The volume per atom of GaAlN2 (R3m) depends on the biaxial strain in the (0001) plane. We look for the setting that gives 11.184 Å³, within 0.030 Å³. Each run uses PET-MAD-S 1.6 in UPET. The runs exist for -1.6, -0.8, 0, +0.8 and +1.6 %, and for no other settings.

The first run, at 0 %, gives 10.911 Å³. Our current result is too low. Because stretching a crystal usually gives it more volume, we choose +0.8 % next. That run gives 11.056 Å³. The linear estimate from the last two runs is about +1.51 %. The nearest setting we can use is +1.6 %. The result is 11.200 Å³. We are within the tolerance now, and the search stops after three runs.

Here are all the runs in order.

```
strain (%)  volume per atom (Å³)
0                         10.911
0.8                       11.056
1.6                       11.200
```